# Progress report: searching crystals that contain arsenic for a given mean nearest-neighbour distance

The task is to find, among 16 crystals that contain arsenic, a crystal whose mean nearest-neighbour distance is 1.5415 Å to within 0.0300 Å. Each candidate is calculated separately using VASP with r2SCAN+D3(BJ).

The mean atomic mass of each candidate is already known and is listed below.

```
candidate      structure  mean atomic mass (u)
W4As4IBr3             Pm                 116.8
B6AsN5             P-6m2                  17.5
In2As3P4N3          P3m1                  51.7
InBAsN             P-6m2                  53.6
Sb2AsTe2            C2/m                 114.7
In3As2P             Imm2                  87.5
CdSnAs2            I-42d                  95.2
AsS          zinc blende                  53.5
RbHg2AsSe          I-4m2                 128.1
BaAs2             P6/mmm                  95.7
Sb4As2TeSe3           Cm                 100.1
Ga3In2As3N2         Imm2                  69.2
Sb4As2Te3Se           Cm                 109.9
CdSnAs2            P-4m2                  95.2
As2Te2S               Cm                  87.4
As4Se3              R-3m                  76.7
```

Earlier results for crystals that contain arsenic indicate that the mean nearest-neighbour distance tends to be larger when the mean atomic mass is higher, so I chose candidates with this in mind. I started with Ga3In2As3N2. Its mean nearest-neighbour distance comes out as 2.2814 Å. Since the result is too high, I moved to B6AsN5, whose mean atomic mass is lower at 17.5 u. The result is 1.5623 Å. I therefore ended the search here, since this is the crystal I set out to find.